### Biaxial strain in the (001) plane as a handle on the mean nearest-neighbour distance of InAg2 (Cm)

I looked for the biaxial strain in the (001) plane that brings the mean nearest-neighbour distance of InAg2 (Cm) to 2.9289 Å, within 0.0030 Å, using PBE in VASP. Keep in mind that runs are only possible at -2.4, -1.2, 0, +1.2 and +2.4 %, so the answer has to be one of those settings.

Starting at 0 %, the result is 2.9459 Å.

The current value is too high, and stretching a crystal usually moves its atoms apart. That makes -2.4 % the sensible next step. It gave 2.9063 Å.

A straight line through the last two runs hits the target at about -1.0 %. The nearest setting available is -1.2 %, which gives 2.9271 Å.

Good enough, as it's inside the tolerance, and the search ends there.